Target mean nearest-neighbour distance of TaNbP2 (Imm2): search over strain along [010] under uniaxial stress

At which strain along [010] under uniaxial stress does the mean nearest-neighbour distance of TaNbP2 (Imm2) reach 2.518 Å, within 0.001 Å? Calculations with PBEsol in GPAW answer this. The available settings are limited to 0, +1.5, +3 and +4.5 %.

First run at 0 %: 2.514 Å. So far the result is too low, and because stretching a crystal usually moves its atoms apart, the search moves to +1.5 %: 2.517 Å. This meets the target within the tolerance. The search ends after two runs.